A search was made for the share of Nb replaced by V at which the density of NbB2 (P6/mmm) equals 6.3 g/cm³ to within 0.1 g/cm³, using PBE as implemented in ABINIT 10.8.3. Calculations are available only at 0, 33.3, 66.7 and 100 %, so the search is confined to these settings.

Starting at 66.7 %, the calculation gives 5.7 g/cm³.

The result lies below the target. To find out which way to go, a further run at 0 % was performed, which gives 6.8 g/cm³.

Drawing a straight line through the last two points suggests a setting of about 30 %. The calculation at 33.3 %, the nearest possible value, gives 6.3 g/cm³.

This lies within the tolerance, and the search ended there.

The complete series of runs, in the order in which it was carried out, is given in the following table.

```
share replaced (%)  density (g/cm³)
66.7                            5.7
0                               6.8
33.3                            6.3
```